Among 12 crystals that contain gallium, we search for one with a mean nearest-neighbour distance of 1.976 Å within 0.030 Å, calculating each candidate separately with PBE in VASP 6.6.1. Already available for each candidate is its mean atomic mass, as listed here.

```
candidate,mean atomic mass (u)
MgGa2O4 (R3m),33
Ga2Au (antifluorite),112
Al2GaF9 (P4/mmm),25
LuYGa2O6 (P4/mmm),50
GaMo6Sb (Pm-3),96
GaCuSi (P4_2/mmc),54
GaTlTe2 (R-3m),132
AlGa5P6 (P3m1),47
Ta2GaAg5 (P-4m2),121
AlGa3InN5 (R3m),42
La2Ga4Pd3Ir (P4mm),107
GaInSbN (Cm),80
```

Among crystals that contain gallium, earlier results show that the mean nearest-neighbour distance is mostly larger where the mean atomic mass is higher. This rule guides the search. A first calculation on Ta2GaAg5 returns 2.816 Å. To bring the result down, the search picks a crystal with a lower mean atomic mass: AlGa3InN5 (42 u). It gives 1.964 Å. Since this crystal meets the target, the search is complete after two runs.